Using PBE in the unnamed code, we calculate the Debye temperature of 11 crystals of space group Cm in sequence until one reaches 713 K within 10 K. The table lists the volume per atom for every candidate, taken from previous calculations.

| candidate | volume per atom (Å³) |
|---|---|
| Sn4Se5S3 | 26.8 |
| Al6As5P | 23.0 |
| Al3Ga3Sb2As4 | 25.6 |
| GaInP2 | 23.5 |
| HfGe2SnO8 | 12.5 |
| AlGaIn2Sb4 | 33.1 |
| AlGaIn4N6 | 14.3 |
| AlIn3Sb2P2 | 29.5 |
| TaNb2N3 | 10.9 |
| Ca2Mg4AsN3 | 15.9 |
| Ca2Be4As3P | 17.3 |

Guided by earlier results for crystals of space group Cm, in which the Debye temperature is mostly lower where the volume per atom is larger, the search proceeds accordingly.

The first candidate is Sn4Se5S3, with a Debye temperature of 226 K. The value is too low. Next comes HfGe2SnO8, with a smaller volume per atom of 12.5 Å³, giving 446 K. Since the value lies below the target, we choose TaNb2N3, a crystal with a smaller volume per atom (10.9 Å³). It returns 712 K. The search concludes with this crystal, which matches the target.